Using VASP with rev-vdW-DF2, we determined which pressure brings the lattice parameter c of SrSnS3 (R3m) to 25.3739 Å, allowing a deviation of 0.0400 Å. Runs are available at 0, 1.5, 3, 4.5 and 6 GPa and at no other settings.

We began at 1.5 GPa, which yields 25.1455 Å. Given that pressure usually shortens the lattice parameters, and that the value found so far is too low, the search continues at 0 GPa. The result there is 25.3964 Å. With the target of 25.3739 Å now matched within the tolerance, the search ends after two runs.